The task is to find, among 9 crystals with the Heusler structure, one whose band gap is 0.618 eV to within 0.020 eV. Each candidate is calculated in turn with optB86b-vdW in VASP 6.6.1.

Earlier calculations give the volume per atom of each candidate, listed in the table below.

```
candidate  volume per atom (Å³)
TaAlFe2                  12.685
NbAlFe2                  12.789
Ca2AuSb                  25.771
LiCd2Pt                  17.204
LiIn2Pt                  17.779
Al2RhOs                  13.471
Sr2AuSb                  29.904
Ni2ReSi                  12.045
Ba2AuSb                  34.060
```

Among crystals with the Heusler structure, a larger volume per atom mostly goes with a larger band gap, according to earlier results. This helps us choose the next candidate.

1. Our first choice is Ca2AuSb, which gives 0.262 eV.
2. This is too low, so we turn to a crystal with a larger volume per atom: Ba2AuSb, with 34.060 Å³. It gives 0.630 eV.

Since this crystal meets the target, the search is finished after two runs.